### Screening crystals that contain silicon for a given value of effective hole mass

This section searches 9 crystals that contain silicon for one whose effective hole mass is 1.15 mₑ, within 0.07 mₑ. Each candidate is calculated in turn with LDA in VASP.

Earlier calculations give the following minimum direct gap for each of the candidates.

| candidate | minimum direct gap (eV) |
|---|---|
| ZnCu2SiSe4 (I-42m) | 0.43 |
| Hf4TiSi2GeO16 (P-4m2) | 4.16 |
| LaNbSiGeO8 (I-4m2) | 2.72 |
| Zn2SiO4 (I-42m) | 3.25 |
| SiSeS (P3m1) | 1.36 |
| TiSi2C3 (I-4m2) | 0.79 |
| Os4Si3Ge (R3) | 0.51 |
| NbAlSiGeO8 (I-4m2) | 3.85 |
| Si4GePbN8 (R3m) | 1.10 |

For crystals that contain silicon, earlier results indicate that the minimum direct gap and the effective hole mass tend to rise together: a larger minimum direct gap mostly means a larger effective hole mass. The choice of candidates follows this.

The first result is that of TiSi2C3: 0.71 mₑ.

This is below the target, and SiSeS is chosen next for its larger minimum direct gap of 1.36 eV. It yields 0.51 mₑ.

The rule of thumb does not hold for SiSeS, whose result moved away from the target. Other factors besides the minimum direct gap play a part, and the search goes on. With the value too low, a candidate with a larger minimum direct gap follows. Zn2SiO4, whose minimum direct gap is 3.25 eV, gives 1.68 mₑ.

The last two results, joined by a straight line, point to a minimum direct gap of about 2.39 eV. Running LaNbSiGeO8 (2.72 eV), the nearest remaining, gives 1.15 mₑ.

This is the crystal sought, since its result meets the target of 1.15 mₑ.